For Ni3SnPbS2 (R-3m), the biaxial strain in the (0001) plane is changed until the volume per atom is 17.464 Å³, within 0.030 Å³. All runs are done with PBE in VASP. Only the values -1.2, 0, +1.2 and +2.4 % can be sampled in the calculations.

At 0 %, the first run gives 17.618 Å³. The value so far is too high. We know that stretching a crystal usually gives it more volume. The next run therefore used −1.2 %. It gave 17.468 Å³. This value is close enough to the target. The search is complete after two runs.